**A search of crystals that contain germanium for a given density of states near the Fermi level**

Which of the 12 crystals that contain germanium has a density of states near the Fermi level of 0.56 states/eV per atom? A result within 0.03 states/eV per atom is accepted, and the density of states near the Fermi level is obtained for each candidate separately from PBE calculations in GPAW 26.7.0. The volume per atom of each candidate is known from earlier calculations and is listed in the table below.

| candidate | structure | volume per atom (Å³) |
|---|---|---|
| NbWSi2Ge2 | Amm2 | 15.1 |
| MnNiRhGe | F-43m | 13.3 |
| NiGe | Pmmn | 13.4 |
| Si2Ge3C | P3m1 | 18.9 |
| Ni3IrSi2Ge2 | Pm | 13.6 |
| HfNiSi2Ge2 | F222 | 15.8 |
| WMoSi2Ge2 | C2/m | 14.5 |
| Si2Ge5Sn | Cm | 24.3 |
| TiNbGe4 | Amm2 | 16.6 |
| WMoSi2Ge2 | Amm2 | 14.5 |
| Co2PdPtGe2 | P-6m2 | 14.0 |
| Si3GeSnC3 | Cm | 14.1 |

For crystals that contain germanium, earlier results indicate that the density of states near the Fermi level is mostly lower where the volume per atom is larger. This trend is used in choosing the next candidate.

The search is begun with MnNiRhGe, for which 0.82 states/eV per atom is obtained. Since the result exceeds the target, the next candidate should have a larger volume per atom. TiNbGe4 is chosen (16.6 Å³), and 0.56 states/eV per atom is obtained. This result is within the tolerance of the target, so the search among the crystals is complete.